The question considered here is the pressure at which SiO2 (P3_221) attains a lattice parameter c of 5.29 Å, with a tolerance of 0.01 Å. Calculations with LDA, carried out in VASP 6.6.1, are used to answer it. Calculations are available only at 0, 1.5, 3 and 4.5 GPa.

Starting at 0 GPa, the calculation gives 5.38 Å. The value obtained so far is too high. Since pressure usually shortens the lattice parameters, the next setting is 1.5 GPa, which gives 5.33 Å. A straight line through the last two runs reaches the target at about 2.7 GPa. The nearest available setting lies at 3 GPa, where the result is 5.29 Å. This is within the tolerance of the target, and the search ends here.